## Selecting among crystals that contain antimony by longitudinal speed of sound

We screened 12 crystals that contain antimony for a longitudinal speed of sound of 5.4 km/s, within 0.1 km/s, by calculating one candidate at a time with PBE+D4 in CP2K. Earlier calculations had provided the mean nearest-neighbour distance for every candidate, as summarised in the following table.

```json
[
  {"candidate": "Al3BSb2As2", "structure": "Amm2", "mean nearest-neighbour distance (Å)": 2.3730},
  {"candidate": "Al3InSb2As2", "structure": "Amm2", "mean nearest-neighbour distance (Å)": 2.5605},
  {"candidate": "In4SbAsP2", "structure": "P-4m2", "mean nearest-neighbour distance (Å)": 2.6244},
  {"candidate": "Al2SbAs", "structure": "P3m1", "mean nearest-neighbour distance (Å)": 2.5186},
  {"candidate": "Al3SbAs2", "structure": "I-4m2", "mean nearest-neighbour distance (Å)": 2.5049},
  {"candidate": "Al2SbP", "structure": "P-4m2", "mean nearest-neighbour distance (Å)": 2.4674},
  {"candidate": "GaSb", "structure": "zinc blende", "mean nearest-neighbour distance (Å)": 2.6568},
  {"candidate": "In3SbP2", "structure": "P3m1", "mean nearest-neighbour distance (Å)": 2.6018},
  {"candidate": "In3SbAsP", "structure": "Cm", "mean nearest-neighbour distance (Å)": 2.6240},
  {"candidate": "AlSb", "structure": "zinc blende", "mean nearest-neighbour distance (Å)": 2.6673},
  {"candidate": "Al4BiSb3", "structure": "P-4m2", "mean nearest-neighbour distance (Å)": 2.6847},
  {"candidate": "Al3SbAsP", "structure": "Cm", "mean nearest-neighbour distance (Å)": 2.4308}
]
```

Previous results on crystals that contain antimony showed the mean nearest-neighbour distance and the longitudinal speed of sound mostly moving in opposite directions, those with a larger mean nearest-neighbour distance having a lower longitudinal speed of sound. This guided the search. The search started with Al3InSb2As2 and obtained 4.7 km/s. To raise the result, we selected Al2SbP, whose mean nearest-neighbour distance of 2.4674 Å was smaller, and obtained 5.8 km/s. The last two results, joined by a straight line, pointed to a mean nearest-neighbour distance of about 2.5013 Å. Among those left, Al3SbAs2 was closest at 2.5049 Å, and it gave 5.4 km/s. The search among crystals ended here, as this candidate matched the target within the tolerance.